# Searching sheets that contain sulfur for a given electron affinity

The task: find, among 12 sheets that contain sulfur, a crystal whose electron affinity is 4.8 eV within 0.1 eV. We run PBE+D3(BJ) in CP2K, one candidate at a time. Here is the band gap of each candidate, as found in earlier calculations.

```
candidate                    form  band gap (eV)
Sb2S3                    2 layers           1.04
GaS                      2 layers           2.07
In8Te2Se5S           single layer           1.50
Sn3Se2S4                 2 layers           0.88
GeSnS4                   2 layers           0.88
LuBiS2O              single layer           0.95
MgAl2S4                  2 layers           2.03
Bi2S2O               single layer           0.96
Bi2Te2S                  3 layers           0.46
InS            parallel, S over S           1.54
In2S3       turned 180°, S over S           0.95
Sn3Se4S2             single layer           0.79
```

For sheets that contain sulfur, earlier results point to a pattern: when the band gap is larger, the electron affinity is mostly smaller. We choose candidates with that in mind.

Starting with GaS, we get 3.8 eV. That is too low, so the next pick has a smaller band gap: In8Te2Se5S, at 1.50 eV. It gives 4.3 eV. The result falls short, so we pick Sb2S3, whose band gap is smaller at 1.04 eV. We get 4.8 eV. This is the crystal we were after, found after three runs.